**Finding a crystal with a specified elastic constant C44 among crystals of space group I4mm**

We screen 13 crystals of space group I4mm for an elastic constant C44 of 156 GPa, with a tolerance of 5 GPa. Each calculation uses MACE-MPA-0 in MACE and treats a single candidate.

The following table lists the volume per atom of every candidate from earlier calculations.

```json
[
  {"candidate": "HfGeN2O", "volume per atom (Å³)": 15.5},
  {"candidate": "Ba3TaRhO7", "volume per atom (Å³)": 15.6},
  {"candidate": "KLaCrO4", "volume per atom (Å³)": 13.5},
  {"candidate": "TaNbVC3", "volume per atom (Å³)": 10.7},
  {"candidate": "Al2NiCuRu", "volume per atom (Å³)": 13.0},
  {"candidate": "HfTi2CN2", "volume per atom (Å³)": 10.6},
  {"candidate": "NiPt3Si4", "volume per atom (Å³)": 13.8},
  {"candidate": "W4Mo3", "volume per atom (Å³)": 16.3},
  {"candidate": "Pd4SiGe3", "volume per atom (Å³)": 15.5},
  {"candidate": "BaSrCa2Sb2O", "volume per atom (Å³)": 29.5},
  {"candidate": "ZrHfNbN3", "volume per atom (Å³)": 11.7},
  {"candidate": "HfTiNbN3", "volume per atom (Å³)": 10.9},
  {"candidate": "TiTaCu2Ag", "volume per atom (Å³)": 15.3}
]
```

Previous results on crystals of space group I4mm indicate that the elastic constant C44 is mostly lower where the volume per atom is larger. The search relies on this trend. We start with Pd4SiGe3, which gives 44 GPa. The result is too low. We therefore pick a crystal with a smaller volume per atom: HfTi2CN2, at 10.6 Å³. It gives 163 GPa. The last two results define a straight line. It meets the target at a volume per atom of roughly 10.9 Å³. We take HfTiNbN3 (10.9 Å³), the nearest candidate left, and obtain 74 GPa. The value lies below the target, so we move to a smaller volume per atom. TaNbVC3 has 10.7 Å³ and gives 154 GPa. It matches 156 GPa within the tolerance. The search ends after four runs.